For W3MoTe2Se6 (P3m1), we seek the biaxial strain in the (0001) plane that brings the strain normal to the plane to 0.28 %, allowing a deviation of 0.06 %. The values come from VASP calculations with PBE+D3(BJ). Calculations are available at -1.5, -0.75, +0.75 and +1.5 % and at no other settings.

Starting at +0.75 % gives a value of -0.30 %. The value so far is too low. Since a crystal that is stretched in a plane usually gets thinner across it, the next setting is -0.75 %, which gives 0.31 %. With this result inside the tolerance, the search stops here, having taken two runs.